The question addressed is at which strain along [010] under uniaxial stress the mean nearest-neighbour distance of Al5GaSb4P2 (Cm) comes to 2.5212 Å, within 0.0005 Å. It is answered with PBEsol calculations in VASP. Runs are restricted to 0, +1.5, +3 and +4.5 %.

The first run, at 0 %, gives 2.5169 Å. The value obtained so far is too low. Since stretching a crystal usually moves its atoms apart, +3 % was run next, and 2.5247 Å was obtained. A straight-line estimate through the last two points gives about +1.7 %. The nearest available setting is +1.5 %, and it yields 2.5213 Å. The target of 2.5212 Å is thereby met within the tolerance. No further runs are needed.